This entry searches 10 crystals that contain zinc for a refractive index of 2.62 within 0.03, calculating one candidate at a time by PBEsol in the unnamed plane-wave code.

The following table collects the band gaps of the candidates, taken from earlier calculations.

<table>
<tr><th>candidate</th><th>structure</th><th>band gap (eV)</th></tr>
<tr><td>Li2ZnGeTe2Se2</td><td>P1</td><td>1.294</td></tr>
<tr><td>Mg3ZnC4N8</td><td>R-3m</td><td>2.419</td></tr>
<tr><td>ZnBeS2</td><td>I-42d</td><td>2.973</td></tr>
<tr><td>MgZn4S5</td><td>I-4m2</td><td>2.245</td></tr>
<tr><td>MgZnO2</td><td>Pmc2_1</td><td>2.029</td></tr>
<tr><td>TiZn2PbO6</td><td>R3</td><td>1.582</td></tr>
<tr><td>MgZnGaAgS4</td><td>I-4</td><td>1.778</td></tr>
<tr><td>ZnAl2Se4</td><td>I-4</td><td>2.203</td></tr>
<tr><td>ZnF2</td><td>P4_2/mnm</td><td>3.454</td></tr>
<tr><td>MgZnCd2S4</td><td>Pm</td><td>1.646</td></tr>
</table>

For crystals that contain zinc, earlier results show that a lower refractive index mostly comes with a larger band gap. This guides my choice among the candidates. The first candidate is MgZnGaAgS4, and its refractive index comes out as 2.46. Too low. I therefore pick TiZn2PbO6, whose band gap is smaller at 1.582 eV, and obtain 2.60. This crystal fits 2.62, and it ends the search after two runs.